We search among 9 crystals of space group P-6m2 for a crystal with an elastic constant C44 of 21.5 GPa, within 0.7 GPa. We calculate the elastic constant C44 for one candidate at a time with PBE+D3(BJ) in VASP 6.6.1. The following table collects the mean nearest-neighbour distance of each candidate as obtained in earlier calculations.

```
candidate  mean nearest-neighbour distance (Å)
TiMoS4                                  2.4082
GaBAsN                                  1.9005
ZrWS4                                   2.4851
WMoP2Cl2                                2.4941
WMoS4                                   2.4030
TaWSe2S2                                2.5008
HfMoS4                                  2.4739
WMoTe2S2                                2.5667
ZrMoS4                                  2.4842
```

For crystals of space group P-6m2, a larger mean nearest-neighbour distance mostly goes with a higher elastic constant C44 in earlier results. We use this trend to choose the next candidate.

The first candidate is GaBAsN, whose elastic constant C44 comes out at 6.6 GPa. This is too low, so we turn to a crystal with a larger mean nearest-neighbour distance: WMoS4, with a mean nearest-neighbour distance of 2.4030 Å, gives 21.5 GPa. With this result inside the tolerance, the search identifies this crystal and concludes after two runs.